## Screening crystals that contain aluminium for a given mean nearest-neighbour distance

The aim is to find which of 11 crystals that contain aluminium has a mean nearest-neighbour distance of 2.44 Å, within 0.03 Å. The mean nearest-neighbour distance is calculated with RPBE in SIESTA 5.4.2, one candidate at a time. For all candidates, the mean atomic mass is available in advance, as shown below.

| candidate | structure | mean atomic mass (u) |
|---|---|---|
| Ga3AlN4 | Pm | 36.5 |
| Al2Cu3 | C2/m | 48.9 |
| SrAl4 | I4/mmm | 39.1 |
| Al5W | P6_322 | 53.1 |
| TiAl | I4_1/amd | 37.4 |
| AlRu | CsCl type | 64.0 |
| TiAlRu2 | Heusler | 69.2 |
| MgAl2S4 | spinel | 29.5 |
| ScAlN2 | Pna2_1 | 25.0 |
| Al4AsP3 | R-3m | 34.5 |
| Al2GaSbAs2 | P3m1 | 65.9 |

The choice is guided by earlier results for crystals that contain aluminium, in which a higher mean atomic mass was mostly accompanied by a larger mean nearest-neighbour distance.

1. The calculation for Al2Cu3, the first candidate, gives 2.57 Å.
2. The value exceeds the target. The next choice is SrAl4, which has a lower mean atomic mass of 39.1 u, and the calculation gives 2.82 Å.
3. The calculation for SrAl4 does not follow the expected trend and takes the result further from the target. This indicates that more than the mean atomic mass is involved, and the search carries on. Since the result is above the target, a crystal with a lower mean atomic mass is chosen next. This is ScAlN2, whose mean atomic mass is 25.0 u, and its result is 1.96 Å.
4. A linear estimate from the last two results suggests a mean atomic mass of roughly 32.9 u. The closest remaining candidate is Al4AsP3 (34.5 u), which yields 2.55 Å.
5. A straight line fitted to the previous two results reaches the target at a mean atomic mass of about 32.7 u. Of those not yet calculated, MgAl2S4 (29.5 u) comes nearest and yields 2.46 Å.

This crystal meets the target of 2.44 Å within the tolerance, and the search ends after five runs.